The biaxial strain in the (0001) plane at which BaSrTi2O6 (R3m) attains a prescribed band gap

At which biaxial strain in the (0001) plane does the band gap of BaSrTi2O6 (R3m) come to 2.02 eV, within a tolerance of 0.01 eV? Calculations with PBEsol, carried out in VASP 6.6.1, are used to answer this. Runs were possible at -0.75, 0, +0.75 and +1.5 % only, and the discussion below is confined to these settings.

As a starting point, the calculation at 0 % gives 2.07 eV. The result is too high. Since one run alone does not indicate the direction in which to proceed, a further calculation follows at +0.75 %, which yields 2.12 eV. A straight line through the last two results reaches the target at about -0.75 %. The nearest available setting is -0.75 %, which gives 2.02 eV. This is sufficiently close to the target value of 2.02 eV, and the search ends here.